### Strain along [11-20] under uniaxial stress as a means of fixing the mean nearest-neighbour distance of MgB2 (P6/mmm)

Aim: to find the strain along [11-20] under uniaxial stress at which the mean nearest-neighbour distance of MgB2 (P6/mmm) reaches 2.004 Å, within 0.001 Å. Method: PET-OMat-S calculations in UPET 0.3.1. No setting other than -1.5, -1, -0.5 and 0 % can be used in the runs.

Starting at 0 %, the calculation yields 2.018 Å. The current result is too high. It is known that stretching a crystal usually moves its atoms apart, so the search moves to -0.5 %, where the value is 2.013 Å. Drawing a straight line through the two latest results puts the target near -1.40 %, so the next run is at -1.5 %. It gives 2.004 Å. That lies within the tolerance, and no further runs are needed.